We look for the pressure at which YNi2B2C (I4/mmm) has a mean nearest-neighbour distance of 1.8366 Å, within 0.0010 Å, using PBE in Quantum ESPRESSO. The set of possible settings is limited to 0, 3, 6 and 9 GPa.

Starting at 0 GPa, we get 1.8617 Å. Our value is too high. It is known that pressure usually brings the atoms closer together. Following that, we try 6 GPa and obtain 1.8449 Å.

A straight line through the two latest results hits the target at about 9.0 GPa. The closest setting is 9 GPa, with a result of 1.8371 Å. This meets the target of 1.8366 Å within the tolerance, so no further runs are needed. In total the search took three runs.

Here is the full list of runs, kept in the order in which they were made.

| pressure (GPa) | mean nearest-neighbour distance (Å) |
|---|---|
| 0 | 1.8617 |
| 6 | 1.8449 |
| 9 | 1.8371 |